### Searching point defects in crystals that contain selenium for a wanted change in volume per atom

Which of 8 point defects in crystals that contain selenium has a change in volume per atom of 1.0 %, within 0.2 %? We calculate the change in volume per atom for one candidate at a time. Each run uses PBE+D3(BJ) in VASP. The distance to the site's neighbours of each candidate was calculated earlier. The next table gives these values.

```
candidate   crystal structure                      defect  mean distance to neighbours (Å)
MoSeS                   P-6m2  In-doped, cell of 24 atoms                            2.710
W3MoSe8                 P-6m2   I-doped, cell of 36 atoms                            2.761
Sn2Te2SeS                P3m1   I-doped, cell of 24 atoms                            3.102
Hf4Se7S                    Cm  Bi-doped, cell of 24 atoms                            3.045
W2SeS3                   Pmm2   P-doped, cell of 24 atoms                            2.407
Mo2SeS3                  Pmm2  Cl-doped, cell of 24 atoms                            2.483
ZrHf2TaSe8               P2/m  La-doped, cell of 24 atoms                            2.863
Pt3TeSe5                 P3m1                       20% P                            2.438
```

For point defects in crystals that contain selenium, earlier results link two properties. A larger distance to the site's neighbours mostly comes with a larger change in volume per atom. We pick candidates with this in mind.

1. We start with I-doped Sn2Te2SeS. The result is 1.3 %.
2. The last result is too high. We therefore try Bi-doped Hf4Se7S, whose distance to the site's neighbours of 3.045 Å is smaller. This gives 1.1 %.

This crystal meets the tolerance. The search ends after two runs.